The aim is to find the strain along a shortest lattice vector under uniaxial stress at which P (single layer) has a maximum zone-centre phonon frequency without LO shift of 458 cm⁻¹, within 1 cm⁻¹. Method: PBEsol in VASP. Runs are possible only at the following settings: -0.8, 0, +0.8 and +1.6 %.

Starting at 0 % gives 462 cm⁻¹. Too high. One point gives no direction, so the next run is at -0.8 %, with 467 cm⁻¹. The last two results, joined by a straight line, hit the target at about +0.64 %. A run at +0.8 %, the nearest setting, gives 458 cm⁻¹. This is within the tolerance of the target, so the search ends.